On the strain along [100] under uniaxial stress required for a prescribed static permittivity of SrHfO3 (I4/mcm)

The aim is to identify the strain along [100] under uniaxial stress for which SrHfO3 (I4/mcm) exhibits a static permittivity of 49.87 within 0.50. The calculations employ PBE as implemented in VASP 6.6.1. Calculations could be carried out only at 0, +0.75, +1.5 and +2.25 %.

The first run, at 0 %, gives 38.88. A result that is too low at the outermost setting leaves only one direction open. The subsequent run therefore used +0.75 %, for which the value was 41.41. The change was in the correct direction yet insufficient. Continuing to +2.25 % yields 49.53. The value thus meets the target of 49.87 within the stated tolerance, and the search ends here after three runs.